We have 13 films that contain indium. We want one whose surface energy is 0.83 J/m², give or take 0.04 J/m². The surface energy comes from PBE calculations in VASP, one crystal after another.

Earlier calculations give the mean nearest-neighbour distance of each candidate:

```
candidate	crystal structure	film	mean nearest-neighbour distance (Å)
InAuPdPt(110)	Pmm2	4.8 Å	2.811
InN(110)	rock salt	11.7 Å	2.296
Al2GaIn2Sb5(11-20)	R3m	9.0 Å	2.736
GaIn2N3(100)	Cmc2_1	5.2 Å	2.028
InPdSn(11-20)	P3m1	3.4 Å	2.648
In2PN(11-20)	P3m1	5.8 Å	2.237
TaInS2O2(100)	Cmmm	10.1 Å	2.134
InPb(11-20)	R-3m	3.5 Å	3.237
Al3In2SbAs4(11-20)	R3m	6.4 Å	2.527
InAg3(100)	C2/m	10.1 Å	2.919
Sc4InN5(110)	I4/mmm	9.1 Å	2.207
Sc2Al2InN5(110)	C2/m	11.7 Å	2.008
InHg3(100)	Pmmn	5.7 Å	3.259
```

In films that contain indium, mean nearest-neighbour distance and surface energy mostly move in opposite directions: a larger mean nearest-neighbour distance goes with a lower surface energy. Earlier results show this, and we use it here.

The first candidate is Al2GaIn2Sb5(11-20). Its surface energy comes out at 0.41 J/m².

Too low. We move to a smaller mean nearest-neighbour distance and pick InN(110), whose mean nearest-neighbour distance is 2.296 Å. This gives 1.42 J/m².

From a straight line through the two most recent points, a mean nearest-neighbour distance of about 2.553 Å is expected to meet the target. Among those left, Al3In2SbAs4(11-20) (2.527 Å) is nearest, and its result is 0.54 J/m².

Result: no match. By the search rule and the data so far, the mean nearest-neighbour distance should lie between 2.296 Å and 2.527 Å. The remaining candidates all fall outside this range. Closest result: Al3In2SbAs4(11-20), with 0.54 J/m².